# A worked example: pressure and the mean nearest-neighbour distance of GeO2 (rutile)

Our question: at what pressure does the mean nearest-neighbour distance of GeO2 (rutile) reach 1.868 Å, within 0.001 Å? We answer it with r2SCAN+D3(BJ)-ATM calculations in the unnamed plane-wave code. We can only run the calculation at a fixed set of settings. These are 0, 5, 10 and 15 GPa.

We start at 10 GPa. The result is 1.861 Å. Physics tells us that pressure usually brings the atoms closer together. The value is too low, so we step to 0 GPa. The result is 1.875 Å. Fit a straight line to the last two points. The target falls at roughly 5.0 GPa. So we run at 5 GPa, the nearest setting. We get 1.868 Å. That meets the tolerance. No further runs are needed.